# Finding the strain along [010] under uniaxial stress that gives TaAl2Co (Fmmm) a chosen density

The question here is which strain along [010] under uniaxial stress gives TaAl2Co (Fmmm) a density of 8.567 g/cm³, to within 0.006 g/cm³. Calculations with PBEsol, run in VASP 6.6.1, are used to answer it. We can perform runs at -1.6, -0.8, 0, +0.8 and +1.6 %, but at no other settings.

Starting at 0 %, the result is 8.499 g/cm³. The value so far is too low. Since stretching a crystal usually lowers its density, the next run moves to −0.8 %, which gives 8.531 g/cm³.

A straight line through the last two runs reaches the target at about −1.70 %. The nearest available setting is −1.6 %, which gives 8.564 g/cm³. This value satisfies the tolerance, so the protocol stops at this point.

Each run mentioned above appears once in the table below, in the order of execution.

```
strain (%)  density (g/cm³)
0                     8.499
−0.8                  8.531
−1.6                  8.564
```